At which strain along [010] under uniaxial stress does the volume per atom of CuBiSCl2 (Cmcm) come to 22.679 Å³, within 0.020 Å³? We answer this with MACE-MPA-0 runs in MACE 0.3.16. The only settings we can calculate are -3, -2, -1 and 0 %.

We start at 0 % and get 22.823 Å³.

We know that stretching a crystal usually gives it more volume. With the value too high, the next setting is -2 %, and it returns 22.628 Å³.

We narrow in between -2 % and 0 % with a run at -1 %, which yields 22.725 Å³.

Neither -2 % nor -1 % gives a result within the tolerance of the target value, although 22.679 Å³ lies between them and the two settings are neighbours. -1 % is closer, at 22.725 Å³. Drawing a straight line between the two results, the target falls at about -1.5 %.

All runs so far appear here in order:

| strain (%) | volume per atom (Å³) |
|---|---|
| 0 | 22.823 |
| -2 | 22.628 |
| -1 | 22.725 |